# Finding a crystal with a chosen transverse speed of sound among crystals of space group Pm-3m that contain carbon

There are 16 crystals of space group Pm-3m that contain carbon to choose from. The target is a transverse speed of sound of 4.1 km/s, with a tolerance of 0.1 km/s. The candidates are calculated one after another with PBEsol in Quantum ESPRESSO 7.5.

For all candidates, the mean atomic mass is already available. The following table lists it.

```
candidate,mean atomic mass (u)
La3PbC,127.19
La3AlC,91.14
MgNi3C,42.48
Y3PbC,97.19
Hf3TiC4,78.92
HfNb3CN3,63.91
Sc3TlC,70.25
CdNi3C,60.10
HfTa3CN3,96.92
Mn3InC,58.33
Ti3NbC4,35.57
Hf3TaC4,95.56
Ti4C3N,30.19
Sc3GaC,43.32
La3InC,108.71
La3TlC,126.62
```

We use a trend to guide the search. For crystals of space group Pm-3m that contain carbon, earlier results link a higher mean atomic mass to a lower transverse speed of sound in most cases.

First, Ti4C3N is calculated. The result is 6.4 km/s. The last result is above the target. So I looked for a higher mean atomic mass. La3AlC has a mean atomic mass of 91.14 u and gives 2.5 km/s. From the last two results, a straight line points to a mean atomic mass near 66.13 u. Among those left, HfNb3CN3 has the closest value, 63.91 u. The calculation gives 4.2 km/s. This crystal meets the target. No further candidates need to be checked.